We search among 8 films with (11-20) faces that contain arsenic for a crystal with a work function of 4.42 eV, within 0.07 eV. We calculate the work function for one candidate at a time with PBEsol in GPAW.

Earlier calculations provide the mean nearest-neighbour distance of each candidate, listed in the following table.

```json
[
  {"candidate": "Ca2Y2As2C(11-20)", "crystal structure": "P-6m2", "film": "10.4 Å", "mean nearest-neighbour distance (Å)": 2.588},
  {"candidate": "Ga2BiAs(11-20)", "crystal structure": "R3m", "film": "6.4 Å", "mean nearest-neighbour distance (Å)": 2.537},
  {"candidate": "GaCuPtAs(11-20)", "crystal structure": "P3m1", "film": "3.8 Å", "mean nearest-neighbour distance (Å)": 2.454},
  {"candidate": "AlB2Sb2As(11-20)", "crystal structure": "P3m1", "film": "5.7 Å", "mean nearest-neighbour distance (Å)": 2.205},
  {"candidate": "Ga3Sb2As(11-20)", "crystal structure": "P3m1", "film": "6.3 Å", "mean nearest-neighbour distance (Å)": 2.554},
  {"candidate": "GaBSbAs(11-20)", "crystal structure": "R3m", "film": "5.8 Å", "mean nearest-neighbour distance (Å)": 2.197},
  {"candidate": "Ba2AuPtAs2(11-20)", "crystal structure": "P-6m2", "film": "6.6 Å", "mean nearest-neighbour distance (Å)": 2.731},
  {"candidate": "SrMn2As2(11-20)", "crystal structure": "P-3m1", "film": "5.9 Å", "mean nearest-neighbour distance (Å)": 2.495}
]
```

The choice of candidates follows a trend seen in earlier results for films with (11-20) faces that contain arsenic. In these, a larger mean nearest-neighbour distance usually comes with a smaller work function.

The search begins with SrMn2As2(11-20), which yields 3.24 eV. The result lies below the target, which points to GaBSbAs(11-20) with its smaller mean nearest-neighbour distance of 2.197 Å. It yields 4.98 eV. To bring the value down, we move to GaCuPtAs(11-20), which has a larger mean nearest-neighbour distance (2.454 Å). Its result is 4.56 eV. The search ends here without a match. Taken together with the rule that guides the search, the results so far place the wanted crystal at a mean nearest-neighbour distance between 2.454 Å and 2.495 Å, yet none of the untried candidates lies in that range. The closest result is that of GaCuPtAs(11-20), with 4.56 eV.